Here the search runs over crystals, not settings: 9 crystals that contain scandium, each calculated in turn with MACE-MPA-0 in MACE 0.3.16, until one has an elastic constant C12 of 77.1 GPa within 3.0 GPa.

Earlier calculations give the formation energy of each candidate:

| candidate | formation energy (eV/atom) |
|---|---|
| ScAlN2 (P4/mmm) | −1.429 |
| Sc6In2O (Fm-3m) | −0.956 |
| LuScGa2O6 (P-3m1) | −2.888 |
| ScInO3 (P3m1) | −2.588 |
| Sc5In2N7 (R-3m) | −1.301 |
| LuScAl2O6 (R3) | −3.395 |
| ScInO3 (P6_3/mmc) | −2.660 |
| LaLuSc2O6 (P-3m1) | −3.663 |
| Y2ScAlO6 (R-3) | −3.510 |

We can use a trend from earlier results: in crystals that contain scandium, a higher formation energy usually comes with a lower elastic constant C12.

The first candidate is LuScGa2O6, with an elastic constant C12 of 122.6 GPa. The result is above the target, so we move to a higher formation energy. The crystal ScAlN2, at −1.429 eV/atom, gives 77.4 GPa. That matches 77.1 GPa closely enough, and we have found our crystal.